**Which of the crystals that contain bismuth has the wanted formation energy**

Which of 13 crystals that contain bismuth has a formation energy of -1.60 eV/atom, within 0.06 eV/atom? The formation energy is calculated with PBEsol in GPAW 26.7.0, one candidate at a time. From earlier calculations we know the volume per atom of each candidate. These values are collected below.

```
candidate,structure,volume per atom (Å³)
AgBiSCl2,Cmcm,23.214
BiF3,P6_3/mmc,12.786
BiAsO4,P2_1/c,13.454
Bi4PBrO4,C2/m,18.574
Na2BiSbO6,R3,12.407
CaMnBi2,P4/nmm,26.048
CuAu3Bi4,P2/m,24.098
NaBiPI,R3m,28.692
TiFeRuBiO6,R3,11.412
CsBi2,cubic Laves,37.253
Bi4TeSe,P-3m1,31.613
Zr5Bi4,P6_3/mcm,23.054
Cs2Pb3Bi,R-3m,36.861
```

In crystals that contain bismuth, as earlier results show, the formation energy is mostly higher where the volume per atom is larger. This points to which candidate to take.

The first candidate is Zr5Bi4, with a formation energy of -0.43 eV/atom. This is too high, so the next candidate should have a smaller volume per atom: TiFeRuBiO6, with 11.412 Å³. It gives -1.56 eV/atom. The search is therefore complete after two runs, and this crystal is the answer.